## Control of maximum gap near the Fermi level in BP (wurtzite) by share of B replaced by Sn

We seek the share of B replaced by Sn for which the calculated maximum gap near the Fermi level of BP (wurtzite) equals 1.341 eV within 0.020 eV. All runs use HSE06 in VASP. All calculations used structures previously relaxed with r2SCAN. Runs can be carried out at 0, 2.78, 4.17 and 6.25 %, and at no other setting.

A first calculation at 4.17 % gives 1.440 eV.
The value is too high. To learn which way it moves, a second run is made at 6.25 %, and the result is 1.349 eV.
This agrees with the target of 1.341 eV to within the tolerance, which ends the search after two runs.